Pressure needed for the target volume per atom of TiWCN (R3m)

At which pressure does the volume per atom of TiWCN (R3m) come to 9.796 Å³, within 0.020 Å³? We answer this with PBE calculations in GPAW. At present, runs can be done only at 0, 3, 6 and 12 GPa.

At 0 GPa, the first run gives 10.160 Å³.

The value so far is too high. Since pressure lowers the volume per atom, the next run used 6 GPa, which gave 9.966 Å³.

A straight line through the last two results meets the target at about 11.3 GPa, so we run at the nearest available setting, 12 GPa, and get 9.791 Å³.

That lies within tolerance of the target of 9.796 Å³. The search ends after three runs.